### Selecting from crystals that contain nitrogen by minimum direct gap

Target: a minimum direct gap of 1.045 eV, within 0.100 eV, among 12 crystals that contain nitrogen. Candidates are computed one by one using G0W0@PBE in VASP 6.6.1. Structures were relaxed beforehand with PBEsol.

Candidates and their mean atomic mass, known beforehand:

```
candidate	mean atomic mass (u)
GaIn2BN4 (P3m1)	45.8
Sc2GaN3 (P-3m1)	33.6
GaInN2 (Cm)	53.1
AlGa2N3 (Immm)	34.7
Sc2AlInN4 (Pmmm)	36.0
AlB2PN2 (I-4m2)	17.9
ScGaN2 (P-4m2)	35.7
YMgGaSnN4 (Pm)	44.7
ScBN2 (P3m1)	20.9
CsCdN3O6 (R3)	34.8
Ca2ZnN2 (I4/mmm)	34.7
GaAl3N4 (Pm-3m)	25.8
```

Earlier results for crystals that contain nitrogen show that those with a higher mean atomic mass mostly have a smaller minimum direct gap, which guides the choice.

The first candidate is GaAl3N4, with a minimum direct gap of 3.491 eV.

Too high. Next is GaIn2BN4, with the higher mean atomic mass of 45.8 u, giving 0.980 eV.

The target, 1.045 eV, is met within tolerance, so the search ends with this crystal after two runs.